We want to know at which biaxial strain in the (0001) plane the minimum direct gap of W3MoSe6S2 (P3m1) comes to 0.947 eV, allowing a deviation of 0.030 eV. Calculations with GLLB-SC in GPAW give the answer. The structures used here come from an earlier relaxation with PBE+D3(BJ), not with the method of the present calculations. The runs can only be made at the following settings: -1.6, -0.8, 0, +0.8 and +1.6 %.

A first calculation at 0 % yields 0.814 eV. This is too low, and a single run does not show which way to go. So a second run is made at -1.6 %. It gives 1.064 eV.

A linear estimate from the last two runs puts the target near -0.85 %. The nearest setting we can use is -0.8 %. It gives 0.958 eV. This meets the tolerance, and the search finishes.